The aim is the share of Se replaced by Te that brings the mean nearest-neighbour distance of CsYCdSe3 (Cmcm) to 2.9971 Å within 0.0060 Å. The calculations use PBE in VASP. Calculations are available only at 0, 16.7, 66.7, 83.3 and 100 %.

A first run at 16.7 % returns 2.8948 Å.
Since the result falls short of the target and the direction of change is not yet known, a second run follows at 0 %, yielding 2.8645 Å.
A straight line through the two most recent points meets the target near 73 %. The run at 66.7 %, the nearest possible setting, yields 2.9872 Å.
The direction was correct but the step too small. The run at 100 %, beyond the last one, yields 3.0690 Å.
The target falls between the values at 66.7 % and 100 %. A run at the intermediate setting 83.3 % gives 3.0153 Å.
The search ends unsuccessfully: 66.7 % and 83.3 % are neighbours whose results enclose 2.9971 Å, yet both miss the tolerance. Interpolating linearly gives about 73 %. Of the two, 66.7 % is closer, at 2.9872 Å.